A wanted volume per atom among crystals of space group P4/mmm

The search covers 9 crystals of space group P4/mmm and looks for a volume per atom of 11.5 Å³ ± 0.2 Å³. Each candidate gets its own LDA calculation in ABINIT 10.8.3. The mean atomic mass of every candidate is already known:

| candidate | mean atomic mass (u) |
|---|---|
| NiPt | 126.9 |
| TiRh | 75.4 |
| ZrTiN2 | 41.8 |
| MnPt | 125.0 |
| TiPd | 77.1 |
| AlNi | 42.8 |
| Cu3Pd | 74.3 |
| TaRu | 141.0 |
| CuCl2 | 44.8 |

The choice follows a trend seen in earlier results for crystals of space group P4/mmm. Those with a higher mean atomic mass mostly have a larger volume per atom.

1. The first candidate is NiPt, with a volume per atom of 12.4 Å³.
2. That is too high, so the next candidate has a lower mean atomic mass: MnPt, at 125.0 u. It gives 13.9 Å³.
3. The result for MnPt moves away from the target, against the rule of thumb, so the mean atomic mass does not decide everything. Since the value is too high, we choose TiPd, whose mean atomic mass is lower at 77.1 u. Its result is 14.5 Å³.
4. The rule of thumb fails for TiPd, whose result lies further from the target. Other factors than the mean atomic mass matter too. Since the value is too high, we choose AlNi, whose mean atomic mass is lower at 42.8 u. Its result is 11.4 Å³.

The value falls within the tolerance, which makes this the crystal the search looks for.